This search goes through 14 films that contain lithium looking for a band gap of 4.342 eV within 0.200 eV. The band gap of each candidate comes from a separate r2SCAN+D3(BJ) calculation in the unnamed code. Each candidate's mean nearest-neighbour distance is known from previous calculations and is listed below.

```
candidate,crystal structure,film,mean nearest-neighbour distance (Å)
LiAl(110),Fd-3m,6.7 Å,2.6865
LiCuS(11-20),P6_3/mmc,3.9 Å,2.1944
LiTaO3(11-20),R3c,5.1 Å,1.8585
Li9Bi2Sb(001),Immm,21.0 Å,2.7707
LiZrTa(10-10),P6_3/mmc,16.5 Å,2.6361
Li2SnF6(10-10),P-31m,8.7 Å,1.9344
LiSbO3(11-20),R-3,5.2 Å,1.9311
Li5NCl2(11-20),R-3m,5.4 Å,2.0904
LiSc2Cu3Si3(10-10),–,"11 Å, Li at the surface",2.5052
LiZnP(110),half-Heusler,10.2 Å,2.4097
LiAg(110),CsCl type,6.7 Å,2.6321
LiNbO3(10-11),R-3,13.0 Å,1.8920
Li2Mg(100),Cmcm,4.9 Å,3.0082
Li2VO2F(110),C2/m,7.9 Å,1.9043
```

Among films that contain lithium, a larger mean nearest-neighbour distance has mostly gone with a smaller band gap in earlier results, and the search uses this to choose candidates.

Our first calculation is for Li9Bi2Sb(001), with a result of 0.989 eV. That is too low, so we move to a crystal with a smaller mean nearest-neighbour distance: Li5NCl2(11-20), at 2.0904 Å. It gives 1.932 eV. The result is below the target. Next is LiTaO3(11-20), whose mean nearest-neighbour distance is smaller at 1.8585 Å, and it comes out at 4.457 eV. That matches 4.342 eV within the tolerance, so this crystal is the one, found after three runs.